A search among crystals that contain ruthenium for a wanted value of formation energy

Which of the 13 crystals that contain ruthenium has a formation energy within 0.080 eV/atom of −2.067 eV/atom? I calculated the candidates in turn with PBEsol, using VASP. The mean atomic mass is already known for all candidates:

| candidate | structure | mean atomic mass (u) |
|---|---|---|
| CoPtRuSi6 | Imm2 | 58.18 |
| CeRu2Si2 | I4/mmm | 79.69 |
| Li3PdRu3O8 | R-3m | 37.23 |
| NbRuSb | half-Heusler | 105.25 |
| GdRu3Si2 | P6/mmm | 86.11 |
| SrCaZrRuO6 | Pmmm | 41.60 |
| RuRe | R-3m | 143.64 |
| Ti2Ru2AsP | P-6 | 67.30 |
| IrRu3 | P-6m2 | 123.86 |
| Ca3Ru2O7 | I4/mmm | 36.20 |
| FeRuBi2O6 | C2/m | 67.09 |
| LiRu3Si2 | P6/mmm | 61.05 |
| ScRuB | P-62m | 52.28 |

As a guide, earlier results for crystals that contain ruthenium suggest that a higher mean atomic mass usually goes with a higher formation energy, and candidates are chosen on that basis. The first candidate is Li3PdRu3O8, with a calculated formation energy of −1.154 eV/atom. The value is too high. Moving to a lower mean atomic mass, the next candidate was Ca3Ru2O7, with 36.20 u, and it gave −2.035 eV/atom. This crystal is accordingly the one that was being looked for, and no further candidates need to be examined.